The question was which of 8 crystals that contain nitrogen had a density of 5.678 g/cm³, within 0.100 g/cm³. We calculated the density one candidate at a time, with SevenNet-l3i5+D3(BJ) in SevenNet. For every candidate the mean atomic mass was on hand from the start, listed in the table below.

| candidate | mean atomic mass (u) |
|---|---|
| LiN3 (R-3m) | 12.2 |
| NbNO (P2_1/c) | 41.0 |
| HfSi2PbN4O2 (P1) | 53.0 |
| Li2HfN2 (P-3m1) | 44.1 |
| Zn4Si2GeSnN8 (P1) | 38.8 |
| Si5GeN8 (Pm) | 23.2 |
| Si2GeN4 (Cc) | 26.4 |
| Y2AlN3 (Immm) | 41.1 |

Earlier work on crystals that contain nitrogen had shown that a higher mean atomic mass mostly meant a higher density, so we chose accordingly.

We picked Li2HfN2 to start with, and it came out at 7.585 g/cm³.

With the result above the target, we chose Si2GeN4, which had a lower mean atomic mass at 26.4 u, and got 4.323 g/cm³.

With the result below the target, we chose Zn4Si2GeSnN8, which had a higher mean atomic mass at 38.8 u, and got 5.646 g/cm³.

So this was the crystal we had been looking for.